We sought the strain along [111] under uniaxial stress at which the volume per atom of Sn (fcc) reaches 27.36 Å³, within 0.01 Å³, using PET-MAD-S 1.6 calculations in UPET 0.3.1. Runs are available at -2.4, -1.2, 0, +1.2 and +2.4 % and at no other settings.

At 0 %, the calculated value is 27.19 Å³.
The value obtained so far is too low. Since stretching a crystal usually gives it more volume, the next run was made at +1.2 %, which gives 27.26 Å³.
A linear estimate based on the last two points places the target near +2.9 %. We therefore ran at +2.4 %, the closest setting available, and obtained 27.36 Å³.
This lies within the tolerance, and the search ends here.